The task is to find the biaxial strain in the (10-10) plane at which the volume per atom of LaCrGe3 (P6_3/mmc) reaches 18.87 Å³, within 0.08 Å³. Calculations with PBEsol in GPAW answer this. Calculations are available only at -3, -1.5, 0, +1.5 and +3 %.

Run 1 is at 0 % and gives 18.41 Å³.

A result that is too low calls for a change of setting. The change is chosen because stretching a crystal usually gives it more volume. +1.5 % is taken next. It yields 18.82 Å³.

This value is close enough to the target. The search is complete.